## Matching a required band gap within a set of crystals of space group C2

One candidate at a time, rSCAN calculations in VASP give the band gap of 10 crystals of space group C2, until one reaches 4.9 eV within 0.1 eV. The crystal structures were relaxed beforehand with a different method, PBE. The table below gives the known mean atomic mass for every candidate.

```
candidate      mean atomic mass (u)
SiGeO4                         27.5
SrZrNb2O8                      41.1
Ge2SnO6                        40.0
Si2GeO6                        25.0
YScAl2In2N6                    41.8
YScIn2N4                       52.4
ScInSi2O7                      29.8
SrCaZr2Nb4O16                  39.1
CaZrNb2O8                      37.1
YSc2Al2InN6                    36.0
```

The choice of candidate follows a trend from earlier results for crystals of space group C2: where the mean atomic mass is higher, the band gap is mostly smaller.

1. The search starts with CaZrNb2O8, which gives 3.6 eV.
2. To raise the result, the search moves to a lower mean atomic mass, choosing ScInSi2O7 (29.8 u). Its result is 4.0 eV.
3. Too low. The next candidate, Si2GeO6, has a lower mean atomic mass of 25.0 u and gives 5.2 eV.
4. The linear estimate from the last two results is a mean atomic mass of about 26.2 u. The closest remaining candidate is SiGeO4, with 27.5 u. It gives 4.9 eV.

The value meets the target 4.9 eV within the tolerance, so this crystal is the result of the search.